**Setting the strain normal to the plane of CoAg3 (P-6m2) by biaxial strain in the (0001) plane**

At what biaxial strain in the (0001) plane does the strain normal to the plane of CoAg3 (P-6m2) reach −0.7 %, within 0.2 %? Calculations with EAM in LAMMPS answer this. Runs are possible only at -2, -1, +1 and +2 %.

The first run, at +2 %, gives −1.6 %. The value so far is too low. Since a crystal that is stretched in a plane usually gets thinner across it, the next setting is +1 %. It gives −0.8 %. This is within the tolerance. The search ends.